Which of 12 crystals of space group P4/mmm has an elastic constant C11 of 103.6 GPa, within 10.0 GPa? To answer this, candidates are calculated one after another using r2SCAN in VASP.

The candidates and their mean nearest-neighbour distance, as obtained in earlier calculations, are tabulated below.

```
candidate,mean nearest-neighbour distance (Å)
AuPd2Sn,2.8168
MgCdO2,2.2659
SrCdO2,2.4643
CaCdO2,2.3763
ZrTaCN,2.2452
Hf3Pd5,2.7723
GeSnS2,2.8089
SrCaTe2,3.2804
TaNbSi2,2.5655
BaSrZr2O6,2.2530
LaIn2Sn,3.3172
GeSnSe2,2.9143
```

Previous results show a tendency, within crystals of space group P4/mmm, for a larger mean nearest-neighbour distance to go with a lower elastic constant C11. This informs the order in which candidates are examined.

CaCdO2 is taken first, and its elastic constant C11 is 221.7 GPa.

The result lies above the target. The next choice, Hf3Pd5, has a larger mean nearest-neighbour distance of 2.7723 Å and gives 226.1 GPa.

Contrary to expectation, Hf3Pd5 takes the value further from the target, which shows that the mean nearest-neighbour distance does not determine everything. The search goes on. Since the result is above the target, SrCaTe2 is chosen next for its larger mean nearest-neighbour distance of 3.2804 Å. Its result is 67.4 GPa.

This is too low, so a crystal with a smaller mean nearest-neighbour distance comes next: AuPd2Sn, whose mean nearest-neighbour distance is 2.8168 Å. It gives 190.9 GPa.

This is too high, so a crystal with a larger mean nearest-neighbour distance comes next: GeSnSe2, whose mean nearest-neighbour distance is 2.9143 Å. It gives 105.5 GPa.

With this the search is complete after five runs: this is the crystal required.